Among 12 crystals of space group Cm, the search is for one with a minimum direct gap of 2.337 eV within 0.100 eV, using LDA calculations in Quantum ESPRESSO 7.5, one candidate at a time. Structures used here come from an earlier relaxation with PBEsol.

Known in advance, the mean atomic mass of the candidates is shown below.

```
candidate   mean atomic mass (u)
ScAlO3                        24
YAs3O8                        37
NaLiAs2Se4                    62
AlIn5N6                       57
Al4GaInN6                     31
SiGe                          50
SiGeN2O                       29
HfIn2SiO7                     50
AlGa5N6                       38
Sc2AlGaN4                     30
Pt4Se3S5                      98
Al2InBN4                      29
```

The choice draws on earlier results for crystals of space group Cm: those with a higher mean atomic mass mostly show a smaller minimum direct gap. Starting with Pt4Se3S5, the calculation gives 0.833 eV. With the result too low, NaLiAs2Se4 is chosen for its lower mean atomic mass of 62 u. It yields 0.567 eV. With NaLiAs2Se4, the result moves away from the target, so the mean atomic mass cannot be all that matters. The search proceeds. With the result too low, Al4GaInN6 is chosen for its lower mean atomic mass of 31 u. It yields 2.403 eV. Its value matches the target of 2.337 eV within the tolerance, so the search ends here.